Using SevenNet at the SevenNet-0 level, we search for the biaxial strain in the (001) plane that brings the density of HfO2 (Pbca) to 9.91 g/cm³ within 0.02 g/cm³. Within this study, simulations are restricted to 0, +0.8, +1.6 and +2.4 %.

At +1.6 %, the initial calculation yields 9.80 g/cm³.
Because stretching a crystal usually lowers its density, a result that is too low points to 0 % as the next setting. This run gives 10.00 g/cm³.
Following a straight line through the latest pair of runs points to roughly +0.72 %. The calculation at +0.8 % returns 9.90 g/cm³.
This lies within the tolerance of the target, so the search ends after three runs.